Looking through crystals of space group R-3m for a target volume per atom

I looked for a crystal with a volume per atom of 17.9 Å³, within 0.3 Å³, among 11 crystals of space group R-3m, working through them one at a time with PBE+U in VASP.

I started from the known mean atomic mass of each candidate, listed in the table below.

```
candidate    mean atomic mass (u)
CrCu5F8                        37
Ni5BiO8                        45
Li2MnCu3F8                     29
Cs2NiAgF6                      55
Li4MnNi3O8                     24
Cs2ZrCo3F12                    42
K2V3TlF12                      37
GdNi7Ag2Au2                    98
Ba2MnSeO6                      50
Li3Ni3TeO8                     30
Li4Fe3WO8                      32
```

In earlier results for crystals of space group R-3m, the ones with a higher mean atomic mass mostly have a larger volume per atom too, so I picked candidates with that in mind.

I started with CrCu5F8, whose volume per atom came out at 14.0 Å³. Since the result was below the target, I moved to Cs2NiAgF6, with a higher mean atomic mass of 55 u, and got 17.9 Å³. That makes this crystal the one being looked for, and the search stops here.